Using MACE 0.3.16 with MACE-MPA-0, I determine which of 14 crystals that contain tungsten has a longitudinal speed of sound of 4.8 km/s, to within 0.1 km/s, by calculating one candidate after another.

The candidates and their known mean atomic masses:

```
candidate         mean atomic mass (u)
TiNbW2C4 (Pmm2)                   69.6
LuWO4 (Cmmm)                      70.5
WMoSb2P2 (Cm)                     97.5
AlWMoC (P3m1)                     79.7
VWC2 (Pmm2)                       64.7
Pt2WMo (Pmm2)                    167.5
TaW (Cmmm)                       182.4
PtIrRuW (Pmm2)                   168.1
NbWMo2 (P4/mmm)                  117.2
Nb4WC2N3 (P-6m2)                  62.2
VWO4 (P2_1/c)                     49.8
Zr5WN6 (C2/m)                     60.3
WMo3 (C2/m)                      117.9
Ta2W2CN (P2/m)                   125.9
```

Guide for the search: among crystals that contain tungsten, earlier results show that a higher mean atomic mass mostly comes with a lower longitudinal speed of sound.

1. I begin with Ta2W2CN and obtain a longitudinal speed of sound of 5.0 km/s.
2. The value is above the target. I move to Pt2WMo, whose mean atomic mass is higher (167.5 u), and obtain 5.2 km/s.
3. For Pt2WMo, the value went the wrong way, contrary to the rule of thumb, so the mean atomic mass does not decide everything. I go on. Since the result exceeds the target, I choose TaW, with a higher mean atomic mass of 182.4 u. It yields 4.9 km/s.

The result is close enough to 4.8 km/s, so this crystal is my answer.